Here I looked for the strain along [010] under uniaxial stress that gives ZrTiSiGe (Pm) a uniaxial stress of 1.8 GPa, allowing a deviation of 0.2 GPa. All runs used SevenNet-l3i5 in SevenNet. Keep in mind that we can only run the calculations at -1.6, -0.8, +0.8 and +1.6 %, so the answer has to be one of those settings.

The first run, at −0.8 %, gives −0.9 GPa. The current result is too low, and more stretching needs more tensile stress. Putting those two together, the next setting to try was +0.8 %. It gave 0.9 GPa.

A straight line through the last two runs reaches the target at about +1.60 %. The nearest setting available is +1.6 %, which gives 1.7 GPa. Since this is within the tolerance, the search is finished, with three runs in total.